We have 12 crystals of two elements and want one with an entropy at 298 K of 41.7 J/(K·mol of atoms), give or take 0.7 J/(K·mol of atoms). Each candidate gets its own PBEsol calculation in VASP. Earlier work has calculated the volume per atom for all candidates. The table lists them.

```
candidate,structure,volume per atom (Å³)
Al3Cu,I4/mmm,14.8
AlRu,CsCl type,13.2
NiRh3,P-6m2,12.9
MgSe,zinc blende,26.2
ScAl,CsCl type,18.7
ZrHg3,Cu3Au type,20.9
Na3Sb,Fm-3m,25.8
BaMg2,P6_3/mmc,32.4
MgSe,R3m,26.1
Be5Pt,F-43m,8.7
Ni3Ge,Cu3Au type,11.0
Mg3Bi2,P-3m1,27.5
```

Earlier results for crystals of two elements show that those with a larger volume per atom mostly have a higher entropy at 298 K as well. This trend guides the choice of candidates.

1. ScAl goes first, with an entropy at 298 K of 26.8 J/(K·mol of atoms).
2. To raise the value, we try BaMg2, with a volume per atom of 32.4 Å³, which is larger. It returns 42.1 J/(K·mol of atoms).

This is the crystal the search is after, found after two runs.